Search over 14 crystals of three elements for an effective hole mass of 0.80 mₑ, within 0.08 mₑ. One PBE calculation per candidate, run in Quantum ESPRESSO.

Earlier calculations give the band gap of each candidate:

\begin{tabular}{lr}
\hline
candidate & band gap (eV) \\
\hline
TiSi3O8 (C2/m) & 1.766 \\
Al4AsP3 (Cm) & 1.488 \\
Sc3InN4 (P-6m2) & 1.217 \\
B6P5N (P31m) & 0.898 \\
Sr4SeS3 (Pm-3m) & 2.442 \\
ScAlCl6 (R-3) & 3.012 \\
ZrSO (P4/nmm) & 0.800 \\
GaAlSb2 (Pmc2\_1) & 0.347 \\
BaZrO3 (I4/m) & 3.273 \\
Al4GaAs5 (R3m) & 1.117 \\
Zn3Te2Se (P3m1) & 0.542 \\
Sc5InN6 (R32) & 1.186 \\
MgSiO3 (Ibam) & 4.371 \\
Ca3Al2N4 (C2/c) & 2.540 \\
\hline
\end{tabular}

For crystals of three elements, earlier results link band gap and effective hole mass: where the band gap is larger, the effective hole mass is mostly larger as well. This sets the order of the search.

The first candidate is MgSiO3. Its effective hole mass comes out as 2.22 mₑ. To bring the value down, Sr4SeS3 is chosen for its smaller band gap (2.442 eV). Result: 0.50 mₑ. Linear estimate: target near band gap 2.778 eV. ScAlCl6, at 3.012 eV, is closest among those left and gives 0.88 mₑ. This crystal is the one that was looked for, and the search ends.